Search among point defects in crystals that contain nitrogen for a target change in volume per atom

This entry searches 11 point defects in crystals that contain nitrogen for a change in volume per atom of 17.25 % within 0.40 %. Each candidate is calculated in turn with optB88-vdW in CP2K.

The following values of distance to the site's neighbours come from earlier calculations on the candidates.

```json
[
  {"candidate": "Zr3Hf2N5", "crystal structure": "R-3m", "defect": "20% O", "mean distance to neighbours (Å)": 2.3371},
  {"candidate": "Zr5HfN6", "crystal structure": "P-6m2", "defect": "16.7% B", "mean distance to neighbours (Å)": 2.3484},
  {"candidate": "Ti2NbCN2", "crystal structure": "Imm2", "defect": "25% P", "mean distance to neighbours (Å)": 2.4332},
  {"candidate": "ScAlN2", "crystal structure": "R-3m", "defect": "25% Si", "mean distance to neighbours (Å)": 2.7466},
  {"candidate": "NbN", "crystal structure": "NiAs type", "defect": "25% Ta", "mean distance to neighbours (Å)": 2.2063},
  {"candidate": "Zr2Hf3N5", "crystal structure": "C2/m", "defect": "20% O", "mean distance to neighbours (Å)": 2.3369},
  {"candidate": "VCrWN3", "crystal structure": "P3m1", "defect": "8.33% C", "mean distance to neighbours (Å)": 2.1116},
  {"candidate": "ScN", "crystal structure": "rock salt", "defect": "12.5% Hf", "mean distance to neighbours (Å)": 2.2247},
  {"candidate": "ZrHf2CN2", "crystal structure": "I4mm", "defect": "10% Ti", "mean distance to neighbours (Å)": 2.2816},
  {"candidate": "Al3Ga3PN5", "crystal structure": "P3m1", "defect": "Zn-doped, cell of 36 atoms", "mean distance to neighbours (Å)": 2.1129},
  {"candidate": "Mg2MoN2Cl", "crystal structure": "P-6m2", "defect": "Bi-doped, cell of 24 atoms", "mean distance to neighbours (Å)": 2.4772}
]
```

In earlier results for point defects in crystals that contain nitrogen, those whose distance to the site's neighbours is larger mostly have a larger change in volume per atom. The selection follows this rule, restricted to point defects in crystals that contain nitrogen.

The search begins with Zr5HfN6 with 16.7% B, whose change in volume per atom comes out at 3.29 %. Below target, so a larger distance to the site's neighbours is needed. ScAlN2 with 25% Si, at 2.7466 Å, gives 17.18 %. The search stops here, since this crystal meets the target. Total: two runs.